## Tuning the mean nearest-neighbour distance of Ti3Al2Ni3 (Pm) by strain along [001] under uniaxial stress

To establish the strain along [001] under uniaxial stress at which the mean nearest-neighbour distance of Ti3Al2Ni3 (Pm) equaled 2.5215 Å to within 0.0005 Å, a series of MEAM calculations was run in LAMMPS. Only the settings -2, -1, 0, +1 and +2 % were available for the calculations.

A first calculation was performed at -1 % and yielded 2.5226 Å. The value so far was too high, so a second calculation was performed at -2 % to determine the direction. This gave 2.5249 Å. The result moved further from the target, and the search turned to the other side, at 0 %, which gave 2.5199 Å. No available setting met the target. The target of 2.5215 Å lay between the results for -1 % and 0 %, which are neighbouring settings, but neither result fell within the tolerance. The closest was -1 %, with 2.5226 Å. Linear interpolation between the two results placed the target at about -0.6 %.